For GaN (wurtzite), the biaxial strain in the (0001) plane giving a density of 6.041 g/cm³, within 0.010 g/cm³, was sought. The runs used PET-OMAD-S in UPET 0.3.1. Runs were available for -0.75, 0, +0.75 and +1.5 %, and only for these.

A first run was made at 0 %. It gave 6.108 g/cm³. The value so far was too high. Because stretching a crystal usually lowers its density, the next run used +1.5 %, which gave 5.970 g/cm³. A straight line through the last two runs reached the target at about +0.73 %. The nearest available setting was +0.75 %, which gave 6.038 g/cm³. With this the target of 6.041 g/cm³ was met within the tolerance, and the search stopped.